# Selecting from crystals of space group P-3m1 by shear modulus

The search covers 15 crystals of space group P-3m1. For each candidate, UPET 0.3.1 calculates the shear modulus with PET-OMat-S. The target is 76.65 GPa, with a tolerance of 5.00 GPa.

For each candidate, the formation energy is already known from earlier calculations. The table shows these values.

| candidate | formation energy (eV/atom) |
|---|---|
| CoPdSn2 | -0.2761 |
| CoNi3Si2 | -0.4727 |
| In2CuAuSn4 | -0.0135 |
| In4NiCu7 | 0.0379 |
| VCrP2 | -0.6769 |
| LiCrTe2 | -0.5460 |
| AlCu2Ag | -0.0178 |
| BaSrIn4As4 | -0.6073 |
| TiAlMoC | -0.4926 |
| Mn3In2Co6Sb | -0.0271 |
| Ti2TaC2N | -1.1359 |
| Zr7WN8 | -1.2869 |
| Hf4Sn2CN | -0.9398 |
| Zr3HfAl4N8 | -1.1990 |
| Hf3Ti3Al2C4 | -0.7958 |

Earlier results for crystals of space group P-3m1 show that those with a higher formation energy mostly have a lower shear modulus. This guides the choice of candidates. Candidate one is Zr7WN8. It yields 110.81 GPa. The value is too high. Hf4Sn2CN is calculated next, because its formation energy of -0.9398 eV/atom is higher. The result is 77.18 GPa. This is the crystal the search was looking for. It was found after two runs.